### Identifying, among films that contain silicon, a crystal with the required work function

The question is which of 15 films that contain silicon has a work function of 4.12 eV, to within 0.06 eV. The work function is calculated for one candidate at a time with VASP at the r2SCAN level. The mean nearest-neighbour distance of every candidate is already known from previous calculations. The values are as follows.

| candidate | crystal structure | film | mean nearest-neighbour distance (Å) |
|---|---|---|---|
| SrSi2(001) | P4_332 | 6.5 Å | 2.6210 |
| Co2NiSi6(11-20) | P-3m1 | 5.6 Å | 2.2791 |
| Sc2AlSi2(100) | P4/mbm | 9.8 Å | 2.5549 |
| Si7C(100) | C2/m | 3.7 Å | 2.1466 |
| ZrCuSiP(100) | P4/nmm | 7.1 Å | 2.4180 |
| OsSi(001) | P2_13 | 9.6 Å | 2.3697 |
| MoSi2(0001) | P6_222 | 11.0 Å | 2.5011 |
| NiRuSi2(010) | Pmn2_1 | 10.9 Å | 2.3188 |
| HfMo2Si6(001) | C222 | 13.0 Å | 2.5242 |
| TiTaSi2(11-20) | R-3m | 7.1 Å | 2.5010 |
| YRh2Si2(100) | I4/mmm | 4.0 Å | 2.4338 |
| IrSi2(111) | fluorite | 9.8 Å | 2.4257 |
| TiSi2(001) | Cmcm | 8.9 Å | 2.4621 |
| CoNiSi2(010) | Pmn2_1 | 5.2 Å | 2.2518 |
| Si3Ge4C(11-20) | P3m1 | 5.6 Å | 2.2231 |

In earlier results for films that contain silicon, the mean nearest-neighbour distances and work functions have mostly moved in opposite directions, a larger mean nearest-neighbour distance usually meaning a smaller work function. The selection follows this pattern.

1. We begin with Si3Ge4C(11-20), which gives 4.85 eV.
2. The next candidate, ZrCuSiP(100), has a larger mean nearest-neighbour distance, namely 2.4180 Å, since the last result was too high. Its value is 4.71 eV.
3. As the result exceeds the target, the next candidate should have a larger mean nearest-neighbour distance. HfMo2Si6(001), with 2.5242 Å, yields 4.18 eV.

This is the crystal that was sought, and the search ends after three runs.